Among 9 crystals that contain cadmium, one with a maximum zone-centre phonon frequency without LO shift of 424 cm⁻¹ within 8 cm⁻¹ is searched for. Each candidate is calculated in turn with PBE+D4 using VASP 6.6.1.

The volume per atom of each candidate is known from earlier calculations and is listed below.

| candidate | volume per atom (Å³) |
|---|---|
| Cd2TeSe (P-4m2) | 31.54 |
| KCdF3 (cubic perovskite) | 17.60 |
| ZnCdO2 (P3m1) | 14.26 |
| RbCdF3 (cubic perovskite) | 17.97 |
| CsCdF3 (cubic perovskite) | 18.64 |
| CdZnS2 (P3m1) | 22.24 |
| ZnCdSe2 (P3m1) | 25.64 |
| CaCdBr4 (P2/m) | 30.51 |
| Cd2TeS (P3m1) | 29.71 |

Among crystals that contain cadmium, a larger volume per atom has mostly been found together with a lower maximum zone-centre phonon frequency without LO shift in earlier calculations, and the search is guided accordingly. CsCdF3 is calculated first, giving 358 cm⁻¹. Since the value is too low, ZnCdO2 is calculated next for its smaller volume per atom of 14.26 Å³. The result is 528 cm⁻¹. A straight line through the last two results puts the target at a volume per atom of about 16.94 Å³. KCdF3 comes nearest among those left (17.60 Å³) and gives 420 cm⁻¹. With three runs made in total, this crystal is identified as the one sought.